We want to find the pressure at which Ti3CrCN3 (Cm) has a lattice parameter a of 9.737 Å, give or take 0.003 Å. To get there, we run PBEsol in the unnamed code. The runs are limited to 0, 1.5, 3, 4.5 and 6 GPa, with nothing in between.

First try: 6 GPa, which gives 9.704 Å.

So far the result is too low. The physics helps here: pressure usually shortens the lattice parameters. Following that, we pick 3 GPa, which comes out at 9.738 Å.

So we're within the tolerance, and that ends the search.